This entry searches 12 crystals that contain platinum for one with a maximum zone-centre phonon frequency without LO shift of 352.35 cm⁻¹, within 6.00 cm⁻¹. Each candidate is calculated in turn with PET-OMat-S in UPET 0.3.1.

Earlier calculations already give the mean nearest-neighbour distance for every candidate, as listed here.

```
candidate   structure  mean nearest-neighbour distance (Å)
Mn2Fe5Pt         Amm2                               2.4608
NiPtMo2          Pmmm                               2.5884
CoNiPt           P2/m                               2.5462
LiPdPt6        P4/mmm                               2.7361
Al3Ni4Pt        Im-3m                               2.5258
NbNi2PtSi4         Pm                               2.3527
Co3NiPtSi5       P4mm                               2.4437
FePt9           P-6m2                               2.7313
Fe5Co3Pt2        R-3m                               2.4545
MnCoNi3Pt3       Pmm2                               2.5858
MnFe2Pt5       I4/mmm                               2.7370
CaPt2P2        I4/mmm                               2.5286
```

For crystals that contain platinum, earlier results point to a simple pattern: the mean nearest-neighbour distance and the maximum zone-centre phonon frequency without LO shift tend to move in opposite directions. A larger mean nearest-neighbour distance mostly means a lower maximum zone-centre phonon frequency without LO shift, and the choice follows from that. The first crystal calculated is Al3Ni4Pt. Its maximum zone-centre phonon frequency without LO shift is 325.79 cm⁻¹. Too low. Moving to a smaller mean nearest-neighbour distance, the next choice is Mn2Fe5Pt (2.4608 Å), which yields 300.41 cm⁻¹. This does not follow the rule of thumb: Mn2Fe5Pt moves away from the target. Other factors besides the mean nearest-neighbour distance play a part, so more candidates are tried. Since the result is below the target, a crystal with a smaller mean nearest-neighbour distance comes next. NbNi2PtSi4, at 2.3527 Å, gives 408.31 cm⁻¹. A linear estimate from the last two results points to a mean nearest-neighbour distance of about 2.4088 Å. Co3NiPtSi5, at 2.4437 Å, is the nearest of those left, and its result is 352.55 cm⁻¹. That matches 352.35 cm⁻¹ within the tolerance, so this crystal is the one sought, found after four runs.